Our goal is a lattice parameter b of 3.4210 Å for Si4Ge5Sn (Cm), within 0.0400 Å, and the setting we can change is the share of Ge replaced by C. We find it by running PET-OMAD-S calculations in UPET 0.3.1. It helps to know from the start that runs are possible only at 0, 20, 60, 80 and 100 % and at no setting in between.

We begin at 80 %. This first run gives 3.2449 Å. We are too low so far. A single run does not show which way to go, so a second run at 100 % is needed. It gives 3.1676 Å. A linear estimate from the last two runs puts the target at about 34 %. The nearest setting we can use is 20 %, which gives 3.7973 Å. The last two runs define a straight line, and that line reaches the target near 68 %. The closest setting on offer is 60 %. It gives 3.4063 Å. Because this is within the tolerance, the search is finished after four runs.